## AgHF2 (R-3m): determination of the thickness of a film with (11-20) faces required for a specified minimum direct gap

We require the thickness of a film with (11-20) faces that brings the minimum direct gap of AgHF2 (R-3m) to 1.976 eV (tolerance 0.040 eV). Runs were made with GPAW at the PBEsol level. For this study, calculations are possible at 3.7, 5.5, 7.4 and 9.2 Å and at no other setting.

The initial run was made at 7.4 Å and gave 1.830 eV. This is too low, and a single run does not show which way to go, so a second run was made at 5.5 Å. It gives 1.989 eV. The result is within tolerance of the target of 1.976 eV, and the search closes here.